## Finding the thickness of a film with (11-20) faces at which TaW2C3 (P-6m2) reaches a given surface energy

Using PBEsol in VASP, we search for the thickness of a film with (11-20) faces at which the surface energy of TaW2C3 (P-6m2) lies within 0.002 J/m² of 3.728 J/m². Only the settings 4.4, 5.9, 7.3 and 8.8 Å are open to calculation, so the search proceeds over this list alone.

Our first run is made at 4.4 Å, and it gives 3.794 J/m².

The value from the first run, made at an extreme setting, is too high. Because no setting lies further out on that side, the search must turn toward the others, and the next run, with 7.3 Å, gives 3.721 J/m².

The results at 4.4 Å and 7.3 Å bracket the target, so we choose 5.9 Å between them. This gives 3.727 J/m².

Since this is close enough to the target of 3.728 J/m², no further runs are needed.